Using MACE-MPA-0 in MACE, we searched for the biaxial strain in the (0001) plane at which La2SO2 (P-3m1) has a mean nearest-neighbour distance of 2.518 Å, within 0.003 Å. Only 0, +1.5, +3 and +4.5 % are available as settings for the runs.

At 0 %, the result is 2.540 Å. The first run, at one end of the range of settings, gave a value above the target. All remaining settings lay on one side of it. We therefore ran +3 % next, which gave 2.495 Å. From a straight line through the last two results, the target lies at about +1.5 %. At +1.5 %, the closest setting, the value is 2.517 Å. The target was 2.518 Å, and this result is within the tolerance. The search ended after three runs.